We now ask which of 11 crystals of space group Pmma has a transverse speed of sound of 1.90 km/s, within 0.09 km/s. The transverse speed of sound is calculated with PET-MAD-S 1.6 in UPET, one candidate at a time.

From earlier calculations, the mean nearest-neighbour distance of each candidate is already known. The values are listed below.

```
candidate   mean nearest-neighbour distance (Å)
Na2Mg2SbAs                               2.8430
TiNbSi4                                  2.4965
NbWAsC                                   2.2660
IrMoO5                                   1.8846
HfTiGe2                                  2.6815
NbWCO                                    2.1209
TaNbPd2                                  2.7065
VWB4                                     1.9300
HfWO5                                    1.9155
SiGe                                     2.3846
Cu3AuSn4                                 2.6528
```

To choose among the candidates, we use a trend seen in earlier results for crystals of space group Pmma: those with a larger mean nearest-neighbour distance mostly show a lower transverse speed of sound.

The calculation for TiNbSi4 comes first and gives 4.41 km/s.

Since the value is too high, the next candidate should have a larger mean nearest-neighbour distance. We take Na2Mg2SbAs, with 2.8430 Å, which gives 1.99 km/s.

With this, the target of 1.90 km/s is met, and the search among the crystals ends.